Using VASP with MS2, I went through 10 crystals of four elements one at a time to find one with a band gap of 2.7 eV, within 0.1 eV. The crystal structures were relaxed with PBEsol beforehand.

The candidates, with their mean atomic mass, which is known already:

| candidate | mean atomic mass (u) |
|---|---|
| Hf3Co3SiGe2 (P-62m) | 98.40 |
| Y2ScAlO6 (R3) | 34.57 |
| Li2TaNbO6 (R3) | 38.37 |
| ZnHgSeO (P3m1) | 90.23 |
| CoCuAgPd (P3m1) | 84.19 |
| Au2SnPbTe4 (I-4) | 153.78 |
| TaVP2O10 (Cm) | 32.42 |
| Ti2NiPdSi4 (Pm) | 46.65 |
| Al2GaInP4 (R3m) | 45.30 |
| Si2GeSnO8 (Pmmm) | 31.29 |

Earlier results for crystals of four elements show that those with a higher mean atomic mass mostly have a smaller band gap. That guides which candidate to try.

The first run is for TaVP2O10: 1.9 eV. The result is below the target, so the next candidate should have a lower mean atomic mass. Si2GeSnO8 has 31.29 u and comes out at 2.7 eV. That is the one. Finished after two runs.